The mean nearest-neighbour distance of Al2SbAs (R3m) is to reach 2.519 Å, within 0.003 Å, by choice of the biaxial strain in the (11-20) plane. Runs use PBEsol+D3(BJ) in SIESTA. No settings other than -2, -1, 0, +1 and +2 % are available for runs.

A first run at 0 % yields 2.507 Å.
So far the result is too low, and because stretching a crystal usually moves its atoms apart, the search moves to +1 %: 2.518 Å.
The result is within the tolerance, and the search stops.